This record addresses the following question: which of 9 crystals of space group Cm has a transverse speed of sound of 2.09 km/s, within 0.06 km/s? The transverse speed of sound is calculated for one candidate at a time with MACE-MPA-0+D3(BJ) in MACE 0.3.16. Each candidate's mean nearest-neighbour distance has already been calculated. The values are given in the table below.

```
candidate      mean nearest-neighbour distance (Å)
MgZn4CdO6                                   1.9934
In6SbAs4P                                   2.6178
ScTaNbAlO8                                  1.9128
Mg2Cd6TeSe4S3                               2.5686
Mg3Zn2CdO6                                  1.9892
Al3Ga2InAs5P                                2.4285
LuAlGa2O6                                   1.8743
Zr3Hf3S2N6O                                 2.1845
Hg7Te5S2                                    2.7046
```

For crystals of space group Cm, earlier results indicate that mean nearest-neighbour distance and transverse speed of sound mostly move in opposite directions. Candidates with a larger mean nearest-neighbour distance are therefore expected to have a lower transverse speed of sound. The first calculation, for Hg7Te5S2, yields 1.23 km/s. Since the result is below target, Al3Ga2InAs5P is chosen for its smaller mean nearest-neighbour distance of 2.4285 Å. It gives 2.78 km/s. The straight line through the two most recent results reaches the target at a mean nearest-neighbour distance of about 2.5514 Å. Mg2Cd6TeSe4S3, whose mean nearest-neighbour distance of 2.5686 Å is nearest, yields 1.66 km/s. After three runs, the search is complete and has not found the wanted crystal. The interval from 2.4285 Å to 2.5686 Å is where its mean nearest-neighbour distance is expected to lie, judging by the results so far and the search rule, yet no remaining candidate falls inside it. The value closest to the aim of 2.09 km/s was 1.66 km/s, obtained for Mg2Cd6TeSe4S3.